To find the strain along [001] under uniaxial stress that gives WSnO5 (Pmn2_1) a density of 6.48 g/cm³ (within 0.01 g/cm³), we ran a series of PBEsol calculations in VASP. For this question, the choice is limited to -3.6, -2.4, -1.2 and 0 %, since those are the only settings at which runs are possible.

Starting at 0 %, we obtain 6.45 g/cm³. The current value is too low, and stretching a crystal usually lowers its density. This points to −2.4 % as the next setting. The run gives 6.52 g/cm³. A straight line through the last two runs reaches the target at about −1.0 %. The nearest available setting is −1.2 %, which gives 6.48 g/cm³. That result is close enough to the target, and the search ends.

All of the runs discussed so far are summarised below, in the order in which they were performed.

| strain (%) | density (g/cm³) |
|---|---|
| 0 | 6.45 |
| −2.4 | 6.52 |
| −1.2 | 6.48 |